Calculations with WC in FLEUR are carried out at several settings of share of Nb replaced by V in order to determine where the density of states near the Fermi level of NbC (rock salt) reaches 0.523 states/eV per atom, within 0.006 states/eV per atom. The crystal structures used in these calculations had previously been relaxed with PBEsol. Runs can be carried out at 0, 33.3, 66.7 and 100 % only.

The search begins at 33.3 %, where the result is 0.466 states/eV per atom. Being below the target, this result calls for a second run to show the direction of change. At 66.7 %, the value is 0.526 states/eV per atom. This value agrees with the target of 0.523 states/eV per atom within the tolerance, so no further run is required. By interpolation between the runs, exactly 0.523 states/eV per atom corresponds to a setting of approximately 65.0 %.